The question taken up next concerns GeS2 (Ibam): which biaxial strain in the (001) plane gives it a band gap of 2.300 eV, to within 0.010 eV? It is settled by calculations with SCAN in VASP 6.6.1. Geometries were taken from an earlier relaxation with r2SCAN+D3(BJ). Calculations are available at -2.4, -1.2, 0, +1.2 and +2.4 % and at no other settings.

A first calculation is made at 0 % and returns 2.191 eV. The value falls short of the target, but one run alone does not reveal which way the setting should change. A second run at +2.4 % gives 2.303 eV. Here the result agrees with the target of 2.300 eV to within the tolerance, and the search closes after two runs.